The question was what biaxial strain in the (0001) plane brings the mean nearest-neighbour distance of AlInO3 (R3) to 1.934 Å, give or take 0.001 Å. I searched for the answer with PBEsol in Quantum ESPRESSO 7.5. Runs are possible only at -1.5, -1, -0.5 and 0 %.

I began with 0 %, which gave 1.950 Å. The value so far was too high. Since stretching a crystal usually moves its atoms apart, I knew which side to go to, and the next run at -1 % gave 1.940 Å. A straight line through the last two runs reaches the target at about -1.60 %. The nearest setting I could use was -1.5 %, and it gave 1.935 Å. This is close enough to 1.934 Å, and the search ended with that run.

I have put all of these runs in a table below, in the order they were done.

| strain (%) | mean nearest-neighbour distance (Å) |
|---|---|
| 0 | 1.950 |
| -1 | 1.940 |
| -1.5 | 1.935 |